## Selection of a crystal from crystals of space group C2/m that contain sulfur by its density

The search is for a crystal among 12 crystals of space group C2/m that contain sulfur whose density is 4.96 g/cm³ within 0.20 g/cm³. Calculations with PET-MAD-S 1.6+D3(BJ) in UPET are done for one candidate at a time.

Values of mean atomic mass are known in advance for all candidates and are shown below.

| candidate | mean atomic mass (u) |
|---|---|
| ZrHf4S10 | 75.1 |
| ZrSeS | 67.4 |
| W2Se3S | 106.1 |
| NaIn2AgS4 | 61.1 |
| Li2ScBiS4 | 49.5 |
| Li2LaBiS4 | 61.3 |
| Sn2Se3S | 84.4 |
| HfPt2S6 | 84.6 |
| Mo2SeS3 | 61.2 |
| In4Se3S | 91.0 |
| WSeS | 98.3 |
| Li2YBiS4 | 55.0 |

The choice was guided by a trend seen in earlier results for crystals of space group C2/m that contain sulfur: a higher mean atomic mass mostly comes with a higher density. In4Se3S was calculated first and gives 5.27 g/cm³. To bring the result down, HfPt2S6 was tried, having a lower mean atomic mass of 84.6 u. It gives 7.11 g/cm³. For HfPt2S6, the result went the wrong way despite its mean atomic mass. Other factors besides mean atomic mass clearly play a part, so further candidates are calculated. As the result is above the target, NaIn2AgS4 was chosen next for its lower mean atomic mass (61.1 u). This gives 5.00 g/cm³. The result lies within tolerance, so this is the crystal being searched for.